The search covers 9 crystals that contain germanium. For each candidate, VASP calculates the effective hole mass with PBEsol. The target is 2.648 mₑ, with a tolerance of 0.090 mₑ. Earlier calculations provide the starting data. The table lists the band gap for each candidate.

```
candidate      structure  band gap (eV)
Ge3N2O3           Cmc2_1            1.4
Mg2Ge2SbAs3           C2            0.5
Mg2GeSn5O8            Pm            0.6
SiGe5               P2_1            0.5
Ge2Se3S               C2            1.4
ZrSi4GeN8          F-43m            2.9
HfSi2Ge4SnO16       C2/m            2.1
ZrSi2GeO8             Cm            3.7
MgGeP2            Pna2_1            1.3
```

Earlier results for crystals that contain germanium show that those with a larger band gap mostly have a larger effective hole mass. This guides the choice of candidates.

1. The first calculation is for Mg2Ge2SbAs3. The effective hole mass is 0.106 mₑ.
2. The value falls short of the target. A crystal with a larger band gap is chosen next: HfSi2Ge4SnO16, at 2.1 eV. It gives 1.498 mₑ.
3. The last two results define a straight line in band gap. This line meets the target near 3.4 eV. ZrSi2GeO8 is nearest to that, at 3.7 eV, and gives 2.615 mₑ.

Its result matches the target of 2.648 mₑ within the tolerance. This crystal is the one sought.